Finding the strain along [001] under uniaxial stress that gives Ga2O3 (C2/m) the wanted uniaxial stress

The aim is to find the strain along [001] under uniaxial stress at which Ga2O3 (C2/m) reaches a uniaxial stress of −1.88 GPa, to within 0.40 GPa. We use GFN1-xTB calculations, run in tblite. We can only run the calculation at -2.4, -1.2, +1.2 and +2.4 %.

The first run, at −2.4 %, gives −4.13 GPa.

So far the result is too low. We know that more stretching needs more tensile stress, and that points the search toward −1.2 %. The run with −1.2 % gave −2.05 GPa. With that, the result is within the tolerance and the search is done.